Goal: a density of 13.97 g/cm³, to within 0.40 g/cm³. The candidates are 11 crystals of space group R-3m. PBEsol calculations in VASP are run for one at a time. We already have the mean atomic mass for all candidates:

| candidate | mean atomic mass (u) |
|---|---|
| FePdSi4 | 46 |
| AlIn3Cd2O8 | 52 |
| ZnSnSe2 | 86 |
| ScAl2InN4 | 34 |
| Hf4TaC2N3 | 96 |
| ZrNb4N5 | 53 |
| KNaI2O8 | 37 |
| W2Mo3 | 131 |
| Ge5Te2Se3 | 86 |
| Mg2Al3GaO8 | 23 |
| KNdTe2 | 110 |

For crystals of space group R-3m, earlier results help. When the mean atomic mass is higher, the density is mostly higher as well. The choice follows this trend. For FePdSi4, the first candidate, the calculation gives 5.40 g/cm³. That is too low. So a crystal with a higher mean atomic mass comes next: W2Mo3, whose mean atomic mass is 131 u. It gives 13.70 g/cm³. The result matches 13.97 g/cm³ within the tolerance. The search among the crystals stops here.